### Finding the biaxial strain in the (001) plane at which K4Ag2BiAs (Amm2) reaches a wanted band gap

Using GPAW 26.7.0 with HSE06@PBE, we search for the biaxial strain in the (001) plane at which the band gap of K4Ag2BiAs (Amm2) equals 1.51 eV, allowing 0.01 eV. All structures had been relaxed with PBEsol before these calculations. Runs can be performed at -1.5, 0, +1.5 and +3 %, but not at any intermediate setting.

We start at 0 %, which gives 1.62 eV. Too high so far. To see which way to move, we add a run at −1.5 %, giving 1.64 eV. Wrong direction. A run at +1.5 %, on the opposite side, gives 1.57 eV. The last two runs suggest, on a straight line, a setting of about +4.1 %. We use +3 % and get 1.51 eV. That result meets the target of 1.51 eV within the tolerance, and we stop after four runs.